### Finding a crystal with a set effective hole mass among crystals that contain bromine

Target: an effective hole mass of 1.914 mₑ, with a tolerance of 0.060 mₑ. Candidates: 14 crystals that contain bromine. Each is calculated in turn with r2SCAN+rVV10 in VASP.

For each candidate, the band gap from earlier calculations is listed here.

| candidate | structure | band gap (eV) |
|---|---|---|
| HgBr | I4/mmm | 2.10 |
| SnPBr | P3m1 | 0.85 |
| BiSBr | Pnma | 2.26 |
| SnPbBr4 | R-3m | 2.35 |
| SrSnBr4 | P4/nmm | 2.85 |
| BiBr3 | P-31m | 2.94 |
| Bi2BrClO2 | P4mm | 2.72 |
| Au4BrN | P-43m | 1.25 |
| LiAlBr4 | P-4m2 | 1.15 |
| SnPbBr4 | P4/nmm | 1.43 |
| CrCoS2Br2 | P2_1/m | 0.43 |
| La2GeBr2 | R-3m | 0.60 |
| BeBrCl | Pbam | 6.07 |
| SnAsBr | P3m1 | 0.50 |

Among crystals that contain bromine, a larger band gap has mostly gone with a larger effective hole mass in earlier results, and this guides which candidate we try.

We start with SnPbBr4 (P4/nmm). Its effective hole mass comes out as 1.104 mₑ. Because the result is too low, BiBr3 is calculated next. Its band gap of 2.94 eV is larger, and it yields 1.212 mₑ. The result is below the target, which points to a crystal with a larger band gap. For BeBrCl, with a band gap of 6.07 eV, the value obtained is 1.874 mₑ. This is the crystal we were looking for, so the search ends here.